**The strain along [010] under uniaxial stress at which Mo4TeSe4S3 (Cm) reaches the wanted density**

We looked for the strain along [010] under uniaxial stress that brings the density of Mo4TeSe4S3 (Cm) to 6.40 g/cm³, with a tolerance of 0.01 g/cm³, using r2SCAN+D3(BJ) in VASP. Our choice was restricted to the settings we could actually run, which were -1.6, -0.8, 0, +0.8 and +1.6 %.

At 0 %, the result is 6.36 g/cm³. Since stretching a crystal usually lowers its density and our value was too low, it made sense to try -1.6 % next. That run gave 6.42 g/cm³.

A linear estimate based on the last two runs gives about -1.07 %. We ran -0.8 %, as close to that as possible, and obtained 6.39 g/cm³. This meets the target of 6.40 g/cm³ within the tolerance, which ends the search.